At which pressure does the density of Hf2S (P6_3/mmc) come to 11.7 g/cm³, to within 0.1 g/cm³? Calculations with PBE in CP2K are used to answer this. Calculations are available only at the following settings: 0, 4, 8 and 12 GPa.

The search begins at 12 GPa, where the result is 11.9 g/cm³.

So far the result is too high. It is known that pressure raises the density. The search therefore moves to 8 GPa, which yields 11.7 g/cm³. The deviation from the target is within the tolerance, and the search stops here.